Question: at which biaxial strain in the (001) plane does the minimum direct gap of SnS (Pnma) reach 1.61 eV, within 0.01 eV? Calculations with HSE06 in the unnamed plane-wave code are used to find out. Runs can be done only at -3, -1.5, 0, +1.5 and +3 %.

Beginning with -3 %, the value comes out at 1.55 eV.

First run used the outermost setting, and the value was too low. That leaves settings on one side only. Next: 0 %, which gives 1.69 eV.

A straight line through the last two runs reaches the target at about -1.7 %. The nearest available setting is -1.5 %, which gives 1.62 eV.

This meets the target of 1.61 eV. Search ends.

Below are the runs, in the order they were done.

| strain (%) | minimum direct gap (eV) |
|---|---|
| -3 | 1.55 |
| 0 | 1.69 |
| -1.5 | 1.62 |